The question was what thickness of a film with (010) faces brings the electron affinity of ZnCdSe2 (Cm) to 3.587 eV, give or take 0.030 eV. I searched for the answer with PBEsol in GPAW. Of all the settings, only 4.1, 6.2, 8.3 and 10.3 Å are open to me for runs.

My first run, at 8.3 Å, gave 4.070 eV. That is too high, and from one run I couldn't tell which way to go, so I tried 10.3 Å next. It gave 4.165 eV. That moved away from the target. I switched to 6.2 Å, on the other side, and got 3.921 eV. The last step went the right way but not far enough, so I went on to 4.1 Å. It gave 3.578 eV. This is close enough to 3.587 eV, and the search ended with that run.